Which of 9 crystals of space group P222 has a band gap of 2.019 eV, within 0.080 eV? The band gap is calculated for one candidate at a time with r2SCAN in GPAW. The formation energy of each candidate is known from earlier calculations and is listed in the following table.

```
candidate     formation energy (eV/atom)
Mg2Cd3Hg3S8                      −0.8167
GaInCdTe4                        −0.4814
Mg2Cd3Hg3Se8                     −0.7490
GaInCdSe4                        −0.7320
GaInCdS4                         −0.8187
SiGeSnPb5                         0.2403
Mg2Cd3Hg3Te8                     −0.5545
AlGa2InSb4                        0.0492
ZrHfTiGeO8                       −3.1541
```

For crystals of space group P222, earlier results indicate that the band gap is mostly smaller when the formation energy is higher. The search makes use of this.

1. A first calculation for SiGeSnPb5 yields 0.000 eV.
2. Because this is too low, the search moves to GaInCdS4, a crystal with a lower formation energy of −0.8187 eV/atom. Its result is 1.976 eV.

With this result, the crystal sought has been found, after two runs in total.